### Screen of crystals of space group P3m1 that contain arsenic by volume per atom

The target is a volume per atom of 24.2 Å³, with a tolerance of 0.6 Å³, among 11 crystals of space group P3m1 that contain arsenic. Each candidate is calculated in turn with PBEsol in VASP.

The mean atomic mass is already known for every candidate and is listed below.

| candidate | mean atomic mass (u) |
|---|---|
| Al3SbAsP | 51 |
| Ga6AsN5 | 47 |
| Al2GaAsN2 | 38 |
| In6AsP2N3 | 72 |
| InB2AsP2 | 46 |
| MnSnAsN | 66 |
| Ga2InBiAs2 | 102 |
| AlGaIn4Sb2As4 | 92 |
| NaAsTeSe | 76 |
| GaIn3As4 | 89 |
| Al2Ga4SbAs5 | 69 |

Guided by earlier results for crystals of space group P3m1 that contain arsenic, the search assumes that a higher mean atomic mass mostly means a larger volume per atom.

First in line is MnSnAsN, with a volume per atom of 17.8 Å³.

The result falls short of the target. Moving to a higher mean atomic mass, the next candidate is GaIn3As4 (89 u), which gives 26.9 Å³.

A straight line through the last two results puts the target at a mean atomic mass of about 82 u. Of the remaining candidates, NaAsTeSe comes nearest (76 u), and it gives 33.0 Å³.

The result for NaAsTeSe moved away from the target, against the rule of thumb, so mean atomic mass is not all that counts. The search goes on. Since the value is above the target, a candidate with a lower mean atomic mass is chosen: Al2Ga4SbAs5, at 69 u. Its result is 23.8 Å³.

That is within the tolerance: the crystal sought is Al2Ga4SbAs5, with 23.8 Å³, found after four runs.